For CrSb2 (Pnn2), the strain along [010] under uniaxial stress is sought at which the volume per atom amounts to 21.66 Å³, with a tolerance of 0.02 Å³. Calculations with PBEsol in VASP serve to find it. The settings open to calculation are restricted to -3.6, -2.4, -1.2 and 0 %.

A first calculation is made at -1.2 %, giving 21.78 Å³.
Because the current result is too high and stretching a crystal usually gives it more volume, the search proceeds to -3.6 %. The value found there is 21.51 Å³.
From a straight line through the two most recent results, the target is expected at about -2.3 %. At -2.4 %, the closest setting available, 21.66 Å³ is obtained.
The target is thus met at -2.4 %, with 21.66 Å³, after three runs.

The complete set of runs discussed above is given in the table that follows, arranged in the order of execution.

| strain (%) | volume per atom (Å³) |
|---|---|
| -1.2 | 21.78 |
| -3.6 | 21.51 |
| -2.4 | 21.66 |